### Step by step: reaching a chosen volume per atom in AlWO4 (C2/m) by changing the biaxial strain in the (100) plane

Our question is simple to state: what biaxial strain in the (100) plane brings the volume per atom of AlWO4 (C2/m) to 9.959 Å³, to within 0.020 Å³? Calculations with HSE06 in VASP 6.6.1 will tell us. Runs are available at 0, +1, +2 and +3 % and at no other settings.

To begin, we try +3 %. The result is 10.173 Å³. The result is too high, and stretching a crystal usually gives it more volume. Following that, we choose +2 % for the next run and obtain 10.072 Å³.

A straight line through the last two runs reaches the target at about +0.9 %. The nearest available setting is +1 %, which gives 9.971 Å³. That result is close enough to 9.959 Å³, and we can stop.

For reference, here are all the runs from this section, in the order they were carried out.

| strain (%) | volume per atom (Å³) |
|---|---|
| 3 | 10.173 |
| 2 | 10.072 |
| 1 | 9.971 |